**Searching crystals of space group C2/m that contain nitrogen for a target effective electron mass**

Which of 10 crystals of space group C2/m that contain nitrogen has an effective electron mass of 0.493 mₑ, within 0.020 mₑ? We answer this by calculating one candidate at a time with PBE in GPAW 26.7.0.

The table below lists the minimum direct gap of each candidate, known from earlier calculations.

| candidate | minimum direct gap (eV) |
|---|---|
| Sr2TaInN4 | 1.1 |
| ZrSiGe4N8 | 0.7 |
| AlAuC2N4 | 2.7 |
| SiGe4PbN8 | 0.4 |
| Sc3AlIn2N6 | 1.9 |
| HfSiGe4N8 | 0.9 |
| Sc2Al2InN5 | 1.6 |
| Sr2NbInN4 | 1.0 |
| YSc2In2N5 | 1.5 |
| SiGe4SnN8 | 1.2 |

Earlier results for crystals of space group C2/m that contain nitrogen show that those with a larger minimum direct gap mostly have a larger effective electron mass. This guides the choice of the next candidate.

1. Run 1: SiGe4PbN8, which gives 0.170 mₑ.
2. Too low. The next candidate should have a larger minimum direct gap, so we take YSc2In2N5, whose minimum direct gap is 1.5 eV. Result: 0.503 mₑ.

This crystal is therefore the one we were looking for, and the search ends after two runs.